For NaHg (Cmcm), the question is which pressure gives a change in volume per atom of -13.225 %, to within 0.400 %. It is answered with PBEsol calculations in VASP 6.6.1. Only the following settings can be calculated: 1, 2, 3 and 4 GPa.

Starting at 3 GPa gives -11.390 %. The value is too high. With only one run the direction is unknown, so a second run follows at 4 GPa, giving -13.503 %. That meets the target of -13.225 % within the tolerance, and the search stops after two runs. An exact value of -13.225 % would lie at roughly 3.87 GPa, interpolated between runs.